## Crystals with the zinc-blende structure: finding a crystal by its bulk modulus

Among 8 crystals with the zinc-blende structure, find one with a bulk modulus of 83.3 GPa to within 1.0 GPa. Each candidate needs its own r2SCAN+D3(BJ) calculation in GPAW.

Below is the mean nearest-neighbour distance for each candidate. These values come from earlier calculations.

\begin{tabular}{lr}
\hline
candidate & mean nearest-neighbour distance (Å) \\
\hline
ZnS & 2.317 \\
CdS & 2.530 \\
HgSe & 2.671 \\
CdSe & 2.638 \\
InP & 2.544 \\
BP & 1.958 \\
ZnSe & 2.436 \\
HgTe & 2.831 \\
\hline
\end{tabular}

Among crystals with the zinc-blende structure, a larger mean nearest-neighbour distance mostly goes with a lower bulk modulus. We use this to choose the next candidate.

Our first choice is BP. The calculation gives 173.4 GPa. This is above the target. Next comes CdS, whose mean nearest-neighbour distance is larger: 2.530 Å. It gives 64.1 GPa. A straight line through the last two results puts the target at a mean nearest-neighbour distance of about 2.430 Å. Of the candidates left, ZnSe comes nearest, at 2.436 Å, and it gave 68.7 GPa. Too low. The next candidate should have a smaller mean nearest-neighbour distance. We take ZnS (2.317 Å), which gives 83.0 GPa. So this crystal is the one sought. We stop here.